Calculations with MACE-MPA-0+D3(BJ) in MACE were used to find, among 10 tin-doped crystals, one whose substitution energy is 4.1 eV, within 0.2 eV. One candidate was calculated at a time.

Earlier calculations have already provided the distance to the site's neighbours of every candidate. These values are listed here:

| candidate | crystal structure | defect | mean distance to neighbours (Å) |
|---|---|---|---|
| ZnAl2O4 | spinel | Sn-doped, cell of 28 atoms | 2.0794 |
| Al3Ga3Sb4As2 | Cm | Sn-doped, cell of 24 atoms | 2.6256 |
| GeS2 | P4_2/nmc | Sn-doped, cell of 24 atoms | 2.4141 |
| Al4Te2SeS | P3m1 | Sn-doped, cell of 32 atoms | 2.6505 |
| TaAlO4 | I4_1md | Sn-doped, cell of 36 atoms | 2.0615 |
| Bi2SO5 | Aem2 | Sn-doped, cell of 32 atoms | 2.4639 |
| ScAl2InN4 | I-4 | Sn-doped, −1% biaxial strain in the (001) plane, cell of 32 atoms | 2.1077 |
| AlGaIn2O6 | P-6m2 | Sn-doped, cell of 40 atoms | 2.0405 |
| HgTe | zinc blende | Sn-doped, cell of 32 atoms | 3.0970 |
| Bi5SbSe6 | P3m1 | Sn-doped, cell of 36 atoms | 2.9985 |

The candidates were chosen with the help of earlier results for tin-doped crystals, in which a larger distance to the site's neighbours mostly goes together with a lower substitution energy.

1. For Sn-doped Al4Te2SeS, the first candidate, the substitution energy came out as 0.7 eV.
2. Too low, so the search moved to a smaller distance to the site's neighbours, choosing Sn-doped AlGaIn2O6 at 2.0405 Å. It gave 4.1 eV.

This crystal is therefore the one that was looked for, and the search was ended there.